**A target effective electron mass among crystals of two elements**

Among 11 crystals of two elements, we look for an effective electron mass of 0.340 mₑ, within 0.008 mₑ. Calculations with PBE in Elk handle one candidate at a time. The atomic positions and cells come from an earlier relaxation with r2SCAN.

The band gap of every candidate is known from previous calculations. Here they are.

| candidate | structure | band gap (eV) |
|---|---|---|
| MgSe | rock salt | 1.79 |
| Cs2O | R-3m | 0.98 |
| MgO | rock salt | 4.86 |
| SiC | zinc blende | 1.36 |
| ZnO | wurtzite | 0.81 |
| KI | rock salt | 3.94 |
| MgS | rock salt | 2.79 |
| AgCl | rock salt | 0.91 |
| NaI | rock salt | 3.67 |
| Li2O | antifluorite | 5.05 |
| CdSe | zinc blende | 0.56 |

In earlier results for crystals of two elements, those with a larger band gap mostly had a larger effective electron mass. This rule shapes which candidate comes next. The first candidate is Li2O. Its effective electron mass comes out at 0.513 mₑ. That is too high, so the next candidate should have a smaller band gap. The choice is MgS, whose band gap is 2.79 eV. It gives 0.344 mₑ. This crystal is the one the search was looking for.